Here is how I searched 9 crystals of space group C2/m for a refractive index of 1.983, to within 0.010. Each candidate was calculated separately with PBEsol in VASP. Here is the minimum direct gap for each candidate, taken from earlier calculations:

```
candidate	minimum direct gap (eV)
Ta2CdO6	3.75
Ba2BiSbO6	2.67
CaCd2C3N6	2.78
Zn2GeSnO6	1.55
Sr2BiSbO6	2.70
TaAlO4	4.43
Ca2BiSbO6	2.74
HfSi2GeO8	3.24
Sc2Ge2O7	4.40
```

Among crystals of space group C2/m, a larger minimum direct gap has mostly gone with a lower refractive index in earlier results. I let that steer which candidate to try.

The first crystal I calculated was HfSi2GeO8, which gave 2.042.

Too high. Next I took Ta2CdO6, whose minimum direct gap is larger (3.75 eV), and got 2.131.

Ta2CdO6 moved the result away from the target despite its minimum direct gap, which shows that minimum direct gap isn't the whole story. The search went on from there. Since the result is above the target, we pick TaAlO4, with a larger minimum direct gap of 4.43 eV. Result: 1.983.

So this is the crystal I was looking for, and I stopped after three runs.